For HfCo6Si2Ge4 (P-6m2) we ask which biaxial strain in the (11-20) plane gives a volume per atom of 12.09 Å³ within 0.03 Å³. The answer comes from a series of r2SCAN calculations carried out in VASP 6.6.1. We can only run the calculation at the following settings: -2, -1, 0, +1 and +2 %.

We begin with 0 %, which gives 12.43 Å³.

At this point the value is too high. Recall that stretching a crystal usually gives it more volume. Following this, we move to −2 %, which gives 12.10 Å³. That is within the tolerance, and the search ends here.